The strain along [100] under uniaxial stress is sought at which CsAsH2O4 (P2_1/m) has a volume per atom of 16.796 Å³, to within 0.008 Å³. The volume per atom is calculated with MACE-MPA-0 using MACE. Runs can be performed at -0.5, 0, +0.5 and +1 %, and at no other setting.

At 0 %, the first run yields 16.690 Å³. It is known that stretching a crystal usually gives it more volume. As the value was too low, the search moved to +1 %, and the result was 16.793 Å³. This lies within the tolerance of the target value, and the search ends here.